Matching a target band gap among crystals that contain arsenic

Question: which of 11 crystals that contain arsenic reaches a band gap of 4.05 eV, within 0.20 eV? Candidates are taken one by one and calculated with SCAN in GPAW 26.7.0. Structural relaxation was done first, with r2SCAN, and the calculations here were run on the resulting structures. For every candidate the mean atomic mass is known in advance. It is given in the table below.

```
candidate	mean atomic mass (u)
NaAsF4 (R-3m)	29.0
RuAs (Pnma)	88.0
AlGaInAs3 (Imm2)	72.7
CoPdSbAs (Pmm2)	90.5
Cs3BiAs2F18 (P-3)	45.8
NaAgAs (P6_3/mmc)	68.6
In3AsP2 (I-4m2)	80.2
In4SbAsP2 (P-42m)	89.7
AlIn2As2P (I-4m2)	72.9
BaZnAsF (P4/nmm)	74.2
Ga2InAs2P (Imm2)	72.5
```

The choice is guided by a trend seen earlier for crystals that contain arsenic. Those with a higher mean atomic mass mostly show a smaller band gap.

We start with RuAs. Its band gap comes out as 0.00 eV.

Too low, so a lower mean atomic mass is wanted next. Cs3BiAs2F18, with 45.8 u, gives 3.94 eV.

This crystal is the one that was looked for, so the search stops here.